The question is which pressure gives MgCdNF (P3m1) a density of 4.71 g/cm³, within 0.02 g/cm³. It is answered by calculations with MACE-MPA-0, carried out in MACE 0.3.16. Calculations are available only at the following settings: 0, 1.5, 3 and 6 GPa.

The first setting tried is 3 GPa, and the value there is 4.54 g/cm³. The next run uses 6 GPa and gives 4.72 g/cm³. This choice follows from the value so far being too low, since pressure raises the density. As this falls within the tolerance, the search is complete.